We ask at which biaxial strain in the (001) plane the volume per atom of AlNi (CsCl type) reaches 11.676 Å³, within 0.009 Å³, and answer this with PBEsol calculations in VASP 6.6.1. Calculations are available only at the following settings: -1.5, -0.75, 0, +0.75 and +1.5 %.

At 0 %, the initial run returns 11.731 Å³. The current value is too high, and the physics offers a clear guide here: stretching a crystal usually gives it more volume. Following this, the search turns to -1.5 %, where the value is 11.651 Å³.

A linear estimate from the last two results places the target near -1.03 %. We therefore run at -0.75 %, the closest available setting, and obtain 11.694 Å³. No available setting meets the target of 11.676 Å³ within the tolerance. The results for the neighbouring settings -1.5 % and -0.75 % bracket it, but both miss. Of the two, -0.75 % comes closest, giving 11.694 Å³, and linear interpolation places the target at roughly -1.06 %.